We sought the biaxial strain in the (0001) plane at which the c-axis phonon-limited resistivity at 300 K of WC (WC type) reaches 16.3 μΩ cm, within 0.4 μΩ cm, using PBEsol calculations in the unnamed plane-wave code. Runs are available at 0, +1, +2 and +3 % and at no other settings.

The initial setting of 0 % results in 11.2 μΩ cm.

Since the first run was made at an extreme setting and the value obtained was too low, the remaining settings all lie on one side. Of these, +1 % is the next, and it gives 13.5 μΩ cm.

The last two values, joined by a straight line, point to about +2.2 %. Since +2 % is the closest available setting, it was used next and gives 16.0 μΩ cm.

As this falls within the tolerance, the search stops, having taken three runs in total.